Problem: at which thickness of a film with (11-20) faces does the electron affinity of GaAlN2 (P3m1) reach 3.81 eV, to within 0.02 eV? This is answered by calculations with LDA in VASP 6.6.1. All structures were first relaxed using PBEsol. Restrict the search to 4.7, 6.3, 7.9 and 9.4 Å, since these are the only settings at which runs can be carried out.

Starting at 7.9 Å, the calculation gives 3.89 eV. Too high, but the direction cannot be judged from one point. A second run at 6.3 Å gives 3.93 eV.

Wrong direction. The next run is on the other side, at 9.4 Å, and gives 3.81 eV. That is close enough to the target, so we stop here.